Which of the crystals of space group P-4m2 reaches a given density

Among 12 crystals of space group P-4m2, the search looks for one with a density of 3.57 g/cm³ (within 0.09 g/cm³). Each candidate is calculated separately with PBE in VASP.

For every candidate, the mean atomic mass is already known. It is given in the following table.

```
candidate  mean atomic mass (u)
Al2O3                     20.39
LiGe2P3                   40.85
GaAlAs2                   61.64
GaIn5As6                  91.11
AsP2                      45.62
Al2GaSb3                  81.49
YHgTe2                   136.17
KTaO2                     63.01
TaAgS2                    88.23
SiGe3                     61.49
Zn2S                      54.27
Ge2TeO4                   48.12
```

Among crystals of space group P-4m2, earlier results suggest that a higher mean atomic mass mostly goes with a higher density. The search uses this to choose the next candidate. The search starts with KTaO2, whose density turns out to be 5.29 g/cm³. The last result is too high, so a crystal with a lower mean atomic mass is next: Al2O3, whose mean atomic mass is 20.39 u. It gives 3.58 g/cm³. This crystal meets the target of 3.57 g/cm³, which ends the search.